Using Quantum ESPRESSO 7.5 with PBEsol, we search for the biaxial strain in the (001) plane giving AlInAs2 (P-4m2) a Poisson's ratio of 0.270, within 0.001. The available settings are 0, +0.75, +1.5 and +2.25 %, and runs are limited to these.

First, at 0 %: 0.284. Because the first run already sat at one end of the range and came out too high, the search can only move to one side. With +0.75 %, the result is 0.279. The linear estimate from the last two runs is about +2.10 %. At +2.25 %, the nearest setting available, the result is 0.270. The target of 0.270 is thus met within the tolerance after three runs.

All runs, in the sequence in which they were carried out, are collected here.

```
strain (%)	Poisson's ratio
0	0.284
0.75	0.279
2.25	0.270
```